Which of 11 crystals of two elements has an effective electron mass of 0.50 mₑ, within 0.01 mₑ? The effective electron mass is calculated with WC in ABINIT, one candidate at a time. From earlier calculations, the candidates have the following minimum direct gaps.

<table>
<tr><th>candidate</th><th>minimum direct gap (eV)</th></tr>
<tr><td>InCl (rock salt)</td><td>1.03</td></tr>
<tr><td>ZnS (zinc blende)</td><td>2.05</td></tr>
<tr><td>CdF2 (fluorite)</td><td>3.42</td></tr>
<tr><td>SnO2 (P3_121)</td><td>1.83</td></tr>
<tr><td>TlCl (rock salt)</td><td>2.11</td></tr>
<tr><td>SiO2 (P3_121)</td><td>6.12</td></tr>
<tr><td>GeO2 (Fd-3m)</td><td>2.83</td></tr>
<tr><td>KBr (rock salt)</td><td>4.36</td></tr>
<tr><td>NaCl (rock salt)</td><td>4.98</td></tr>
<tr><td>SiO2 (Fd-3m)</td><td>5.65</td></tr>
<tr><td>RbBr (rock salt)</td><td>4.26</td></tr>
</table>

The choice is guided by earlier results for crystals of two elements: a larger minimum direct gap mostly means a larger effective electron mass.

First: NaCl, giving 0.39 mₑ. The result is too low. SiO2 (P3_121), with the larger minimum direct gap of 6.12 eV, follows and gives 0.51 mₑ. This matches 0.50 mₑ within the tolerance, so this crystal is the one looked for.